# Looking through crystals of three elements for the right maximum zone-centre phonon frequency without LO shift

Which of these 11 crystals of three elements has a maximum zone-centre phonon frequency without LO shift of 850.6 cm⁻¹, within 30.0 cm⁻¹? I calculated the maximum zone-centre phonon frequency without LO shift one candidate at a time with PBE in VASP.

We already have the mean nearest-neighbour distance for all candidates from earlier calculations:

| candidate | mean nearest-neighbour distance (Å) |
|---|---|
| Sc2GaPt (Heusler) | 2.889 |
| TiSi3C4 (P3m1) | 1.915 |
| NaH2N (Fddd) | 1.385 |
| BaGeO3 (cubic perovskite) | 2.156 |
| NaCuBr2 (P4/mmm) | 2.837 |
| La4BiSb (I4mm) | 3.347 |
| Ca2PI (R-3m) | 2.997 |
| ZrHfS4 (P2_1/m) | 2.568 |
| Mn3GaN (Pm-3m) | 2.043 |
| WSiC2 (P-4m2) | 1.952 |
| CaPtF6 (R-3) | 2.005 |

The choice leans on earlier results for crystals of three elements, where a larger mean nearest-neighbour distance has mostly meant a lower maximum zone-centre phonon frequency without LO shift.

I started with La4BiSb, which gives a maximum zone-centre phonon frequency without LO shift of 124.5 cm⁻¹.

The result is below the target, so the next candidate should have a smaller mean nearest-neighbour distance. NaCuBr2 has 2.837 Å and comes out at 205.2 cm⁻¹.

Too low. Going to a smaller mean nearest-neighbour distance, I picked BaGeO3 (2.156 Å), which gives 405.2 cm⁻¹.

That's too low, so next is a crystal with a smaller mean nearest-neighbour distance: TiSi3C4, at 1.915 Å. It gives 840.0 cm⁻¹.

This crystal fits the target of 850.6 cm⁻¹. The search ends here.